# Which of the crystals that contain gold reaches the wanted elastic constant C33

Calculations with PET-MAD-S 1.6 in UPET are used to find which of 10 crystals that contain gold has an elastic constant C33 of 39.69 GPa. Candidates are taken one by one, and a deviation of up to 6.00 GPa is accepted.

Earlier calculations give the volume per atom for each candidate, as listed below.

| candidate | volume per atom (Å³) |
|---|---|
| InAuPdSn (P3m1) | 21.218 |
| Rb2KAu3Sb2 (R-3m) | 32.693 |
| CuAu6 (R-3m) | 17.019 |
| NaAuTe (P6_3/mmc) | 26.811 |
| InAuSb2 (R3m) | 31.748 |
| InAg2Au (P-3m1) | 18.794 |
| NaAuSe (P6_3/mmc) | 23.016 |
| Al2CuAu (P3m1) | 15.225 |
| AgAuPd2Sn (P3m1) | 19.004 |
| Cu2AgAuSn2 (I4mm) | 18.302 |

In crystals that contain gold, as earlier results show, the elastic constant C33 mostly falls as the volume per atom rises: a larger volume per atom goes with a lower elastic constant C33. This guides the search.

First comes CuAu6, with an elastic constant C33 of 160.58 GPa. Since the value is too high, NaAuTe is chosen next for its larger volume per atom, 26.811 Å³. It gives 31.20 GPa. That is too low, so the next candidate has a smaller volume per atom: NaAuSe, with 23.016 Å³. It gives 36.56 GPa. That matches the target of 39.69 GPa, so this is the crystal sought. The search stops here.